Which strain along [0001] under uniaxial stress gives ZnS (P6_3mc) a density of 4.073 g/cm³, within 0.005 g/cm³, is the question here, and calculations with PBE in the unnamed code settle it. We restrict the runs to -4.5, -3, -1.5 and 0 %, and no intermediate settings are computed.

At 0 %, the first calculation yields 4.011 g/cm³.

The value so far is too low. Since stretching a crystal usually lowers its density, the search moves to -3 %, which gives 4.075 g/cm³.

The search ends at -3 %, where 4.075 g/cm³ meets the target after two runs.